Question: which of 11 crystals of the CdI2 type has a density of states near the Fermi level of 0.56 states/eV per atom, within 0.01 states/eV per atom? The density of states near the Fermi level is calculated with PBEsol in Elk, one candidate at a time. All calculations use structures relaxed earlier with PBE.

The table lists the known mean atomic mass of each candidate.

| candidate | mean atomic mass (u) |
|---|---|
| Al2Ga | 41.23 |
| BaSi2 | 64.50 |
| Al2Ge | 42.20 |
| IrTe2 | 149.14 |
| PtTe2 | 150.09 |
| Al2Sn | 57.56 |
| Nb2C | 65.94 |
| Al2In | 56.26 |
| CaSi2 | 32.08 |
| TiTe2 | 101.02 |
| SrSi2 | 47.93 |

For crystals of the CdI2 type, a higher mean atomic mass has mostly gone with a higher density of states near the Fermi level in earlier results, and the choice follows this. The first candidate is IrTe2. Its density of states near the Fermi level comes out as 0.61 states/eV per atom. Since the value is too high, the next candidate has a lower mean atomic mass: Nb2C, with 65.94 u. Result: 0.47 states/eV per atom. To raise the result, the next crystal has a higher mean atomic mass: TiTe2, 101.02 u, giving 0.50 states/eV per atom. After three runs, the search ends without a match. The results so far and the rule that guided the search put the wanted mean atomic mass between 101.02 u and 149.14 u, but no untried candidate falls in that range. The closest result was that of IrTe2, at 0.61 states/eV per atom.